## SrCo2As2 (I4/mmm): shear strain between [001] and [110] required for a given mean nearest-neighbour distance

We seek the shear strain between [001] and [110] that brings the mean nearest-neighbour distance of SrCo2As2 (I4/mmm) to 2.4596 Å, within 0.0020 Å, using PBEsol calculations in VASP. Given: calculations can be carried out at 0, +2.25, +4.5 and +6.75 % and at no intermediate or further setting.

Starting at 0 %: 2.4828 Å.

Since the first run already sat at an end of the range and came out too high, every remaining candidate lies on one side of it. Next: +4.5 %. Result: 2.4587 Å.

The target is 2.4596 Å, and this result is within the tolerance. Total: two runs.

For exactly 2.4596 Å, interpolation between runs points to about +4.33 %.